This section finds the biaxial strain in the (11-20) plane that gives CuAuSnBi (P3m1) an in-plane stress of −2.2 GPa, within 0.2 GPa. All runs used r2SCAN as implemented in the unnamed plane-wave code. Only -2, -1, +1 and +2 % are available as settings for the runs.

We started at +1 %. This gives 1.0 GPa. The current result is too high. Because more stretching needs more tensile stress, the search moved to −1 %, which gave −1.1 GPa. A straight line through the last two runs reaches the target at about −2.0 %. The nearest available setting is −2 %, which gives −2.2 GPa. The result is close enough to −2.2 GPa, so no further runs were needed.

The following table gives every run, in the order in which it was carried out.

```
strain (%)  in-plane stress (GPa)
1                             1.0
−1                           −1.1
−2                           −2.2
```